Here the task is to find which pressure gives SiGeO4 (P6_3) a minimum direct gap of 7.71 eV, within 0.01 eV, and G0W0@PBE calculations in VASP do the work. Before any of this, the structures had been relaxed with a different method, PBE. Keep in mind, though, that runs are possible at 0, 3, 9 and 12 GPa and nowhere in between.

Our opening run at 3 GPa yields 7.58 eV.

We're too low, and we need a second point to see the trend, so we run at 9 GPa. The result is 7.68 eV.

Following a straight line through the last two results lands us near 10.8 GPa. Running at the closest setting, 12 GPa, we get 7.70 eV.

That is within the tolerance of the target, so the search stops here.